### Finding the strain along [001] under uniaxial stress that gives NiPtMo (Imm2) a wanted density

The aim is to find the strain along [001] under uniaxial stress at which NiPtMo (Imm2) has a density of 13.930 g/cm³, to within 0.004 g/cm³. Runs are made with SevenNet-0 in SevenNet. Possible runs are restricted to the settings -2, -1, 0, +1 and +2 %.

The first run, at +1 %, gives 13.912 g/cm³.
So far the result is too low. From physics we know that stretching a crystal usually lowers its density. Following that, the next run is at 0 %, which gives 13.929 g/cm³.
This is within the tolerance, so the search stops here.